## Screening crystals that contain arsenic for a target maximum zone-centre phonon frequency without LO shift

Which of 12 crystals that contain arsenic has a maximum zone-centre phonon frequency without LO shift of 390.7 cm⁻¹, within 8.0 cm⁻¹? Calculations in SevenNet 0.13.0 with SevenNet-l3i5 answer this, one candidate after another. The table below lists the mean atomic mass of each candidate. These values are already known.

| candidate | mean atomic mass (u) |
|---|---|
| BaTaAsO2 (P4/mmm) | 85 |
| Ta2As3 (C2/m) | 117 |
| In5SbAs4 (Cm) | 100 |
| Al2In4As3P3 (P3m1) | 69 |
| Al5GaAs5P (P3m1) | 51 |
| Ge3As4 (P31c) | 74 |
| Ga4Sb3As (Amm2) | 90 |
| GeAsO3 (Fm-3m) | 39 |
| GaAs (zinc blende) | 72 |
| Mn2Cu2PbAs (P4mm) | 87 |
| Ga5AsP4 (Cm) | 55 |
| Ga2In2SbAs3 (R3m) | 89 |

For crystals that contain arsenic, earlier results link mean atomic mass and maximum zone-centre phonon frequency without LO shift. When the mean atomic mass is higher, the maximum zone-centre phonon frequency without LO shift is mostly lower. This guides the search.

The first crystal tried is Ta2As3. The result is 266.1 cm⁻¹.

Since the result is too low, the next candidate has a lower mean atomic mass. It is In5SbAs4, whose mean atomic mass is 100 u. The calculation gives 200.4 cm⁻¹.

The value for In5SbAs4 went away from the target. This contradicts the rule of thumb. The mean atomic mass is only part of the picture. The search goes on from here. Since the result is too low, the next candidate has a lower mean atomic mass. It is Al2In4As3P3, whose mean atomic mass is 69 u. The calculation gives 391.5 cm⁻¹.

The value meets the target of 390.7 cm⁻¹. The search ends with this crystal.